The biaxial strain in the (001) plane at which the volume per atom of Ag3PS4 (Pmn2_1) reaches 21.076 Å³, within 0.020 Å³, was determined from PBEsol calculations performed with VASP 6.6.1. The search is limited to the values 0, +1.2, +2.4 and +3.6 %, at which calculations can be performed.

A value of 20.616 Å³ resulted from the initial run at 0 %. The value obtained so far was too low. Since stretching a crystal usually gives it more volume, the search moved to +1.2 %, which gave 20.812 Å³. From a straight line through the two most recent points, the target is expected at about +2.8 %. The run at +2.4 %, the nearest available setting, yielded 20.821 Å³. A further step in the same direction was taken to +3.6 %, because the previous one had fallen short. This gave 21.068 Å³. This result agrees with the target within the tolerance, so that no further runs were required.